**Finding the pressure that gives Si5Ge3PbC3 (P3m1) a set volume per atom**

At which pressure would the volume per atom of Si5Ge3PbC3 (P3m1) come to 15.97 Å³, within 0.10 Å³? We answered this with rev-vdW-DF2 runs in VASP. The search was limited to the settings for which runs were possible, namely 0, 4, 8 and 16 GPa.

The first run, at 4 GPa, gave 15.13 Å³.

The result so far was too low. It is known that pressure lowers the volume per atom, so 0 GPa was chosen next and gave 15.97 Å³.

The value was within the tolerance, which ended the search.